For PbS (rock salt), which pressure brings the density to 7.901 g/cm³, give or take 0.030 g/cm³? We find out by running SevenNet-0 in SevenNet. Only the settings 0, 1.5, 3 and 4.5 GPa can actually be computed here.

At 0 GPa, the first result is 7.319 g/cm³. We are too low at the moment. Recall that pressure raises the density. Following that, we try 1.5 GPa next, which gives 7.532 g/cm³.

From a linear estimate, the target should lie near 4.1 GPa. The closest setting available is 4.5 GPa, giving 7.910 g/cm³. This is within the tolerance, and no further runs are needed.